### Which of the crystals that contain arsenic has the desired Debye temperature?

Among 11 crystals that contain arsenic, I looked for one with a Debye temperature of 278.6 K (within 10.0 K), calculating candidates one by one with PBEsol in Quantum ESPRESSO 7.5.

Each candidate's mean atomic mass, which was available beforehand, is given below.

\begin{tabular}{lr}
\hline
candidate & mean atomic mass (u) \\
\hline
AlB3AsP3 (P3m1) & 28 \\
BaCd2As2 (P-3m1) & 102 \\
Al4As3P (Amm2) & 45 \\
La2SbAs (P4/mmm) & 119 \\
Al3As2P (I-4m2) & 44 \\
YAsO4 (I4\_1/amd) & 38 \\
In3BAs4 (P-43m) & 82 \\
LiMgAs (half-Heusler) & 35 \\
MnPtAs (half-Heusler) & 108 \\
In2AsP (I-42d) & 84 \\
ScAsO4 (I4\_1/amd) & 31 \\
\hline
\end{tabular}

The choice of the next candidate is guided by earlier results for crystals that contain arsenic, in which a higher mean atomic mass mostly coincided with a lower Debye temperature.

The calculation for La2SbAs, the first candidate, gives 250.0 K.

Since the result is below the target, I chose a crystal with a lower mean atomic mass, namely MnPtAs (108 u), which gave 172.8 K.

Contrary to the expected trend, MnPtAs took the result further from the target. The mean atomic mass alone does not decide the outcome. Since the result is below the target, I chose a crystal with a lower mean atomic mass, namely In2AsP (84 u), which gave 262.4 K.

A linear estimate from the last two results points to a mean atomic mass near 80 u. The closest remaining candidate is In3BAs4, at 82 u, which gives 276.2 K.

With this result, the crystal sought has been found, after four runs.